The runs below search for the biaxial strain in the (10-10) plane that gives ZnTe (wurtzite) a strain normal to the plane of 2.1 %, allowing 0.2 % either way. They were done with vdW-DF3-opt1 in Quantum ESPRESSO. The data set contains runs for -2.4, -1.2, +1.2 and +2.4 %, and for no other settings.

At +1.2 %, the first calculation gives -0.9 %. So far the value is too low. It is known that a crystal that is stretched in a plane usually gets thinner across it. This points to -2.4 % as the next setting, and the run there gives 2.0 %. This is within the tolerance, and the search ends after two runs.